The task is to find, among 13 crystals of space group Pm, a crystal with a shear modulus of 27.3 GPa within 4.0 GPa. We calculate one candidate after another with PET-MAD-S 1.6, using UPET 0.3.1.

The table below lists the volume per atom for each candidate, taken from earlier calculations.

```
candidate,volume per atom (Å³)
GaIn3N4,14.4
Sc2Sb2Te5Se,31.0
CsRb3Ba4I12,48.0
Al6As5P,22.5
Zn3CdSeS3,21.7
GaIn5Sb3As2P,30.1
CuAg5Bi2,19.9
GaAl3N4,10.7
Cs4Hg2Te3S,46.0
ZrTa3Si4,15.6
AlGa3In4SbN7,14.8
AlGaInAs2P,23.8
MgPdPt2N3F3,13.1
```

Among crystals of space group Pm, a larger volume per atom mostly goes with a lower shear modulus, according to earlier results. This guides which candidate I pick next.

For the first candidate, Cs4Hg2Te3S, we obtain 4.2 GPa. Because the result is too low, we move to a smaller volume per atom and choose GaIn5Sb3As2P (30.1 Å³). Its result is 24.4 GPa. That is close enough to 27.3 GPa, and the search ends with this crystal.